Screening crystals that contain oxygen by band gap

The task is to find which of 11 crystals that contain oxygen has a band gap of 5.79 eV, within 0.10 eV. The band gap is calculated with B3LYP+D3(BJ)-ATM in the unnamed plane-wave code, one candidate at a time. A word on the structures: they were relaxed with PBEsol before the calculations reported here.

The table below gives the mean atomic mass of each candidate, which is known beforehand.

```
candidate,structure,mean atomic mass (u)
Zr4TiO10,R-3m,38
Ba2ScNbO6,P4/mmm,51
Ba2TaBiO6,R-3,76
YAlO3,R-3c,33
Zr4HfO10,R-3m,47
YAlO3,Imma,33
YAlO3,cubic perovskite,33
YAlO3,I4/mcm,33
Ti2SnO6,C2,34
HfTiO4,C2/m,48
LiNbO3,R-3,30
```

Within crystals that contain oxygen, earlier results show a higher mean atomic mass mostly paired with a smaller band gap, and this is what guides the choice here.

Starting with Zr4TiO10, we find a band gap of 3.93 eV. Since the value is too low, the next candidate is LiNbO3, with a lower mean atomic mass of 30 u. Its result is 5.83 eV. With this, the crystal that matches the target of 5.79 eV has been found.